A search through crystals of space group R3 for a wanted formation energy

The question in this part is which of 13 crystals of space group R3 has a formation energy of -0.5842 eV/atom, within 0.0900 eV/atom, where the formation energy is calculated for one candidate at a time with PBEsol in the unnamed code. The mean nearest-neighbour distance of each candidate is already known from earlier calculations and is listed in the table below.

```
candidate   mean nearest-neighbour distance (Å)
Li2BiPO6                                 1.8304
TiAl3O6                                  1.8796
ZnCuGe2O6                                1.9041
Mg2CdHg3O6                               2.0643
CrIr3Si4                                 2.3703
GaFe2BiO6                                1.9622
Ti2CoNiO6                                1.9021
TiIn3O6                                  2.0525
Co3TeO6                                  1.9845
NaTi2BiO6                                1.9653
Al3GaO6                                  1.8726
CrCo3Si4                                 2.2836
Hg6Se5S                                  2.6049
```

The choice of candidates was guided by earlier results for crystals of space group R3, which show that those with a larger mean nearest-neighbour distance mostly have a higher formation energy as well. The first candidate is Mg2CdHg3O6, whose formation energy comes out as -1.1381 eV/atom. Because the last result is too low, CrCo3Si4 was taken next, as its mean nearest-neighbour distance of 2.2836 Å is larger, and the calculation gives -0.5683 eV/atom. This meets the target of -0.5842 eV/atom within the tolerance, so the search ends with this crystal after two runs.